We want the pressure at which VW2Si6 (Immm) has a mean nearest-neighbour distance of 2.565 Å, within 0.003 Å. To find it, runs are made with rev-vdW-DF2 in CP2K 2026.2. The choice of settings is limited to 0, 4, 8, 12 and 16 GPa, and no further values can be calculated.

We begin at 0 GPa, which gives 2.580 Å.

So far the result is too high. Given that pressure usually brings the atoms closer together, the setting on the side indicated is 4 GPa, and it yields 2.565 Å.

Since this is close enough to 2.565 Å, the search ends at this point.